Among 12 crystals of three elements, we search for one with a band gap of 3.47 eV within 0.20 eV. Candidates are computed one by one using WC in PySCF 2.15.1. All structures had previously been relaxed at the LDA level.

The mean atomic mass of each candidate is already known and listed below.

```
candidate  structure  mean atomic mass (u)
TiBrCl        P4/nmm                    54
In3AsP2         P3m1                    80
LiNbO3           R3c                    30
Ti3WN4         P-3m1                    48
Al2SbAs          R3m                    63
K3ICl2         P-6m2                    53
SiGeSn2         Pmm2                    85
ZrHfO4         P-4m2                    56
Pt2SiGe       Pmn2_1                   123
WSiGe           Cmcm                    95
Ru3WN4         P-3m1                    68
LiTaO3           R3c                    47
```

For crystals of three elements, earlier results show that a higher mean atomic mass mostly goes with a smaller band gap. This trend guides the choice of the next candidate.

First in line is WSiGe, with a band gap of 0.00 eV. Since the value is too low, LiTaO3 is tried next, having a lower mean atomic mass of 47 u. It yields 3.85 eV. Linear estimation from the latest pair suggests a mean atomic mass near 52 u, so K3ICl2 (53 u) is next, yielding 3.45 eV. This crystal is the one sought, and the search ends after three runs.